**Which biaxial strain in the (010) plane gives ZrSi2O6 (C222) the wanted volume per atom**

This search looks for the biaxial strain in the (010) plane that gives ZrSi2O6 (C222) a volume per atom of 17.915 Å³, within 0.020 Å³. Each run is a calculation with rigid-ion Morse in LAMMPS. The calculations could be run only at 0, +1.5, +3 and +4.5 %.

The first run, at +4.5 %, gives 18.137 Å³. So far the value is too high. Physics tells us that stretching a crystal usually gives it more volume. That points the search toward +1.5 %. The run there gives 17.909 Å³. The value falls within the tolerance. With two runs, the search is complete. An exact 17.915 Å³ would lie at about +1.58 %, if we interpolate between the runs.